In this example we ask at which biaxial strain in the (001) plane the mean nearest-neighbour distance of Ca2ZnN2 (I4/mmm) reaches 2.034 Å, within 0.001 Å. We answer the question with calculations using PBEsol in VASP. The available settings are limited to -0.8, 0, +0.8 and +1.6 %, and the answer must be sought among these.

The first run, at 0 %, gives 2.044 Å. The result exceeds the target. With only one point, the right direction is unknown, so a second calculation follows at -0.8 %. It gives 2.050 Å. A linear estimate from the last two runs places the target near +1.33 %. The closest setting we can use is +1.6 %, and there the result is 2.034 Å. This lies within the tolerance, and we stop the search at this point.